This search looked among 9 crystals that contain gallium for one with a band gap of 2.516 eV, within 0.100 eV, calculating one candidate after another with HSE06@PBE in GPAW 26.7.0. These calculations used structures relaxed previously with PBEsol.

The table below lists the known mean atomic mass of each candidate.

```
candidate            mean atomic mass (u)
Al2GaInAs3P (Amm2)                  61.78
YGa2N3 (I-4m2)                      45.06
Al3Ga2AsP4 (Cm)                     41.92
GaIn3Cd2O8 (R-3m)                   54.79
AlGa3O6 (R3)                        33.21
ZnGa2S4 (I-4)                       47.58
GaIn3P4 (Amm2)                      67.26
Ga4InAs5 (I-4)                      76.83
Mg4Ga2O7 (P6_3/mmc)                 26.82
```

Previous results for crystals that contain gallium indicated that the band gap mostly fell as the mean atomic mass rose, those with a higher mean atomic mass having a smaller band gap. The search followed this. The search began with Al2GaInAs3P, which gave 1.226 eV. Too low, so the search moved to a lower mean atomic mass, choosing ZnGa2S4 at 47.58 u. It gave 3.527 eV. By a straight line through the last two points, the target lay at a mean atomic mass of about 53.82 u. Among the remaining candidates GaIn3Cd2O8 was nearest (54.79 u) and gave 2.485 eV. This was the crystal that was sought, and the search stopped after three runs.